The biaxial strain in the (001) plane giving a density of 5.400 g/cm³ ± 0.008 g/cm³ for GaIn3SbAs3 (Pm) is sought. Runs are made with PET-OMat-S in UPET. Only the settings -2.25, -1.5, -0.75 and 0 % are available for calculation.

A first run at -0.75 % gives 5.348 g/cm³. The value so far is too low. Since stretching a crystal usually lowers its density, the next setting was taken on the side this indicates: -2.25 %, which gave 5.448 g/cm³. The linear estimate is about -1.53 %. Nearest setting: -1.5 %. Result: 5.398 g/cm³. This meets the target: -1.5 %, with 5.398 g/cm³, after three runs.